Which of the 9 crystals of space group R32 has a mean nearest-neighbour distance of 1.9997 Å, give or take 0.0400 Å? I checked one candidate at a time with PET-OMAD-S calculations in UPET 0.3.1. For guidance I had the mean atomic mass of all candidates already, as in this table.

| candidate | mean atomic mass (u) |
|---|---|
| LaIn2BO6 | 48 |
| Ag5Sn | 110 |
| Au5Sn | 184 |
| LaYAl2O6 | 38 |
| Cu5Sn | 73 |
| Zr5Be | 78 |
| Nb3V3As2 | 73 |
| Ag5As | 102 |
| Al2Ru3Mo3 | 81 |

The guide here was a trend from earlier results for crystals of space group R32, in which a higher mean atomic mass mostly comes with a larger mean nearest-neighbour distance.

Starting with Cu5Sn, I got a mean nearest-neighbour distance of 2.5939 Å. To bring the value down, I chose LaYAl2O6, with a lower mean atomic mass of 38 u, and it gave 1.9899 Å. That puts it within the tolerance, so I stopped the search with this crystal.